## Selecting among crystals of four elements by transverse speed of sound

Using PBEsol+D3(BJ) in SIESTA, we calculate the transverse speed of sound of 11 crystals of four elements one by one until we find a value within 0.050 km/s of 2.499 km/s. The volumes per atom of the candidates, known from earlier calculations, are as follows:

| candidate | structure | volume per atom (Å³) |
|---|---|---|
| MgZnIn4S8 | F-43m | 21.635 |
| MgHg3Se2S2 | R3m | 25.973 |
| Zn2HgTe2Se | I-4m2 | 28.009 |
| MgCd3Se2S2 | R3m | 25.432 |
| GaInAsP | Pmm2 | 23.788 |
| AlGaPN | R3m | 14.896 |
| Li2CdSnS4 | I-42m | 21.423 |
| Zn4TeSeS2 | P-42m | 21.994 |
| Ba2AgSbO6 | I4/m | 14.270 |
| Zn4Te2SeS | P-42m | 24.173 |
| Mg2HgTe2Se | I-4m2 | 30.798 |

Among crystals of four elements, a larger volume per atom has mostly gone with a lower transverse speed of sound in earlier results, and this guides which candidate to try next. The calculation for MgHg3Se2S2, our first candidate, returns 1.216 km/s. Too low. We move to a crystal with a smaller volume per atom, namely AlGaPN (14.896 Å³), which gives 3.800 km/s. The last two results, joined by a straight line, indicate a volume per atom of about 20.473 Å³. The next candidate is therefore Li2CdSnS4, whose volume per atom of 21.423 Å³ is closest, and the calculation gives 2.036 km/s. Result of the search: no match. The values computed so far, read against the search rule, place the required volume per atom between 14.896 Å³ and 21.423 Å³. None of the candidates we have not yet tried lies in that range. The value for Li2CdSnS4, 2.036 km/s, was the closest.